At which strain along [110] under uniaxial stress does the volume per atom of TiNbN2 (P4/mmm) hit 10.14 Å³, within 0.01 Å³? We find out by running PBE calculations in GPAW 26.7.0. The settings available for runs are -1, -0.5, 0, +0.5 and +1 %, and only those.

At 0 %, the first result is 10.21 Å³. So far the result is too high. We know that stretching a crystal usually gives it more volume, so that points to -0.5 % as the next setting. It gives 10.17 Å³. A linear estimate from the last two points puts the target near -0.87 %, so we run the closest setting, -1 %, and get 10.14 Å³. Good enough: it is inside the tolerance band around 10.14 Å³, so no further runs are needed.